We search 10 crystals of space group I-42d for a lattice parameter c of 8.78 Å within 0.20 Å. The lattice parameter c of each candidate is calculated separately with PBE+D3(BJ) in CP2K 2026.2. For all candidates, the mean atomic mass is known in advance, as listed below.

\begin{tabular}{lr}
\hline
candidate & mean atomic mass (u) \\
\hline
SiS2 & 30.7 \\
GaCuSe2 & 72.8 \\
CdSnAs2 & 95.2 \\
InCuSe2 & 84.1 \\
KInSe2 & 78.0 \\
CdSiAs2 & 72.6 \\
GaInSb2 & 107.0 \\
CdGeAs2 & 83.7 \\
InAgSe2 & 95.2 \\
LiInTe2 & 94.2 \\
\hline
\end{tabular}

For crystals of space group I-42d, earlier results link the mean atomic mass to the lattice parameter c. Those with a higher mean atomic mass mostly have a larger lattice parameter c. The search makes use of this trend.

1. The first candidate is LiInTe2, with a lattice parameter c of 12.66 Å.
2. The result is above the target. A lower mean atomic mass is chosen next: CdSiAs2, with 72.6 u, which gives 10.96 Å.
3. Too high a result calls for a lower mean atomic mass. The candidate SiS2, at 30.7 u, gives 8.83 Å.

This value is within the tolerance. The search ends with this crystal, after three runs.